# YScInN3 (P3m1): finding the biaxial strain in the (10-10) plane that gives the wanted density

For YScInN3 (P3m1), which biaxial strain in the (10-10) plane gives a density of 6.495 g/cm³? A result within 0.010 g/cm³ counts. We find out with PBEsol in ABINIT 10.8.3. The calculations can be done at -1.6, -0.8, 0, +0.8 and +1.6 %. No other settings are available.

The first run, at 0 %, gives 6.355 g/cm³. With the value too low, we look to what we know: stretching a crystal usually lowers its density. This points to -1.6 %, which gives 6.497 g/cm³.

The search ends here, after two runs, since this result meets the target within the tolerance. An interpolation between the runs puts exactly 6.495 g/cm³ at roughly -1.577 %.